I searched for the pressure at which the calculated effective hole mass of ScNbO4 (P-4m2) equals 1.37 mₑ within 0.01 mₑ. All runs used PBE in Quantum ESPRESSO 7.5. Only a fixed set of settings could be run, namely 0, 2, 4 and 6 GPa.

I began at 0 GPa, which gave 1.44 mₑ.

Since the first result, taken at the outermost setting, was too high, only one direction was left to explore. The next run used 2 GPa and returned 1.37 mₑ.

This is within the tolerance, so the search ended there after two runs.